This search goes through 10 crystals that contain indium one at a time, calculating the band gap with optB88-vdW in SIESTA 5.4.2, until one reaches 0.9 eV within 0.1 eV. The geometries used here come from an earlier relaxation with PBEsol. Below, for each candidate, is its mean atomic mass, which is known beforehand.

```
candidate      structure  mean atomic mass (u)
LaInO3              Pnma                 60.35
Al6InAs2N5          Imm2                 35.47
Al3GaIn2P6         P-4m2                 47.18
La2InSi2Pb          Imm2                109.33
Ga3In3SbAs2P3         Cm                 76.51
Al6InSb5As2         Imm2                 73.95
Ga2InBi3N6          P3m1                 80.44
InAg2Sn             P3m1                112.32
Sc2Al2InN5        I4/mmm                 32.87
InAgO2              R-3m                 63.67
```

Previous results suggest that, for crystals that contain indium, the band gap is mostly smaller where the mean atomic mass is higher. Candidates are picked with this in mind. We begin with LaInO3. Its band gap is calculated as 2.9 eV. Since that is too high, InAg2Sn is run next for its higher mean atomic mass (112.32 u). It gives 0.0 eV. Too low. Moving to a lower mean atomic mass, we try Ga2InBi3N6 (80.44 u), which gives 0.0 eV. Below target, hence a candidate with a lower mean atomic mass: Al6InSb5As2, with 73.95 u, giving 0.9 eV. That is the one. Four runs in all.